**Search among films with (11-20) faces for a target surface energy**

This section describes how I searched 12 films with (11-20) faces for a surface energy of 2.3 J/m² (within 0.1 J/m²), computing the surface energy for each candidate in turn with PET-MAD-S 1.6 in UPET. Earlier calculations provide the mean nearest-neighbour distance for each candidate, as listed in the following table.

| candidate | crystal structure | film | mean nearest-neighbour distance (Å) |
|---|---|---|---|
| SnPb2Se2S(11-20) | P3m1 | 8.6 Å | 2.7434 |
| CoPdSeO(11-20) | R3m | 6.3 Å | 1.9797 |
| In5As2P3(11-20) | R3m | 6.4 Å | 2.5601 |
| WMo2N3(11-20) | P-6m2 | 8.5 Å | 2.1022 |
| Ga2In2SbAs3(11-20) | R3m | 4.2 Å | 2.5098 |
| AlN(11-20) | P6_3/mmc | 8.3 Å | 1.8822 |
| GaInSb2(11-20) | P3m1 | 6.7 Å | 2.6841 |
| HgZnTe2(11-20) | P3m1 | 6.7 Å | 2.6491 |
| ZnCdAsI(11-20) | R3m | 8.9 Å | 2.4914 |
| InCuSeS(11-20) | P3m1 | 8.0 Å | 2.3819 |
| Al2Ga2C3(11-20) | R-3m | 5.0 Å | 1.9462 |
| Al2GaInSb4(11-20) | R3m | 11.0 Å | 2.6734 |

Earlier results for films with (11-20) faces show that those with a larger mean nearest-neighbour distance mostly have a lower surface energy. I used this to guide the choice of the next candidate.

Starting with Ga2In2SbAs3(11-20), I obtain 0.5 J/m². The value is below the target. Moving to a smaller mean nearest-neighbour distance, I calculated AlN(11-20), whose mean nearest-neighbour distance is 1.8822 Å, and found 2.3 J/m². The search therefore ends here, with this crystal as the one sought.